The aim here is to find the biaxial strain in the (100) plane at which NiPt (P4/mmm) has a maximum atomic spin moment of 0.68 μB, give or take 0.01 μB. Each run uses WC in FLEUR MaX-R8.1. The geometries come from an earlier relaxation with PBEsol. The available settings are limited to -1.2, 0, +1.2 and +2.4 %.

Run one is at 0 % and comes out at 0.63 μB. Since the result is below the target and one run cannot show the way, the next run is at +2.4 %. It comes out at 0.69 μB. This is close enough to 0.68 μB, and the search ends. For exactly 0.68 μB, interpolating between the runs gives a setting of about +2.00 %.